**Finding the biaxial strain in the (0001) plane that gives Al2O3 (R-3) a target volume per atom**

We want the volume per atom of Al2O3 (R-3) to come to 8.893 Å³, give or take 0.020 Å³, and we look for the biaxial strain in the (0001) plane that does this. Each run is a PBEsol calculation in VASP 6.6.1. We can only run the calculation at the following settings: -0.8, 0, +0.8 and +1.6 %.

We begin with 0 %, which gives 9.000 Å³. So far the result is too high. We know that stretching a crystal usually gives it more volume, and this tells us which side to move to. The next setting is -0.8 %, and it gives 8.888 Å³. With this, we are within the tolerance of the target, and no further runs are needed. By interpolation, the setting for exactly 8.893 Å³ is about -0.764 %.